## Density of HgPbTeSe (P4/mmm) as a function of pressure

Calculations with PBEsol, performed in GPAW 26.7.0, are used to determine the pressure at which HgPbTeSe (P4/mmm) attains a density of 9.549 g/cm³, within 0.060 g/cm³. No settings other than 0, 2, 4 and 6 GPa are accessible to calculation.

A first calculation at 0 GPa gives a value of 9.063 g/cm³.
At this stage the result was too low. It is known that pressure raises the density. Accordingly, the search moved to 4 GPa, where the calculated value was 9.685 g/cm³.
With the target bracketed by the runs at 0 GPa and 4 GPa, the next run is placed at 2 GPa, giving 9.394 g/cm³.
No available setting met the tolerance. The target of 9.549 g/cm³ lies between the results for the neighbouring settings 2 GPa and 4 GPa, but neither falls within the tolerance. The closer of the two is 4 GPa, with 9.685 g/cm³. Linear interpolation between the two results places the target at about 3.1 GPa.